The task is to find, among 16 crystals of space group P3m1, one with a volume per atom of 29.511 Å³ within 0.900 Å³. Candidates are calculated one by one with PBEsol in VASP.

The table lists the known mean atomic mass of every candidate.

```
candidate	mean atomic mass (u)
Ga3BAs4	65.0
Hf3V3C4	73.6
Al4GaInSb6	85.3
Mn5PbS6	56.2
Pb2TeSe	155.2
Ti3V3Si2C4	33.4
MgZn3Te2Se2	79.2
Si6GeSn2C7	35.2
CdHg2Te2Se	141.3
BaAlGeH	59.5
CdHg2Se3	125.1
TaVMoP3	70.1
GdYO3	58.8
HfTa2NbN4	86.2
TiZnN2	35.3
Al2In2AsP3	56.4
```

Earlier results for crystals of space group P3m1 show that those with a higher mean atomic mass mostly have a larger volume per atom. This guides the choice among the candidates. Starting with Mn5PbS6, the result is 22.099 Å³. To raise the result, a crystal with a higher mean atomic mass is taken: HfTa2NbN4 (86.2 u). Its result is 10.638 Å³. This goes against the rule of thumb: the value for HfTa2NbN4 lies further from the target. Other factors besides the mean atomic mass play a part. To raise the result, a crystal with a higher mean atomic mass is taken: Pb2TeSe (155.2 u). Its result is 38.649 Å³. A straight line through the two latest results gives about 132.7 u for the mean atomic mass. The nearest candidate left, CdHg2Se3 at 125.1 u, gives 28.759 Å³. This is the crystal that was looked for, and the search stops here.